Calculations with LDA in GPAW 26.7.0 are made for one candidate at a time, to find which of 13 crystals that contain tin has an effective electron mass of 0.37 mₑ within 0.02 mₑ. Structures relaxed previously with r2SCAN+rVV10 were used for these calculations. For each candidate, the minimum direct gap from earlier calculations is shown in the table.

| candidate | structure | minimum direct gap (eV) |
|---|---|---|
| Sn4Se3S | Pm | 0.9 |
| SnPBr | P3m1 | 1.0 |
| GeSnSe2 | Pm | 0.8 |
| SnICl | Pnma | 2.3 |
| SnPb3O6 | R3 | 2.1 |
| MgSnP2S6 | C2 | 2.1 |
| HfPt2SnS8 | P2/m | 1.1 |
| CdSn5S6 | Pm | 0.7 |
| Ge3SnTeSe3 | Pm | 0.6 |
| Sn4TeSeS2 | Pm | 0.8 |
| Si3SnO6 | R3 | 1.8 |
| GeSnBi4Te8 | C2/m | 0.5 |
| SrSnBr4 | P4/nmm | 2.7 |

Among crystals that contain tin, a larger effective electron mass is mostly seen where the minimum direct gap is larger, according to earlier results. This guides the selection.

An effective electron mass of 0.28 mₑ is obtained for the first candidate, Sn4TeSeS2. This is too low, so a crystal with a larger minimum direct gap is taken next: SnPBr, with 1.0 eV. It gives 0.39 mₑ. The crystal sought is thus found after two runs.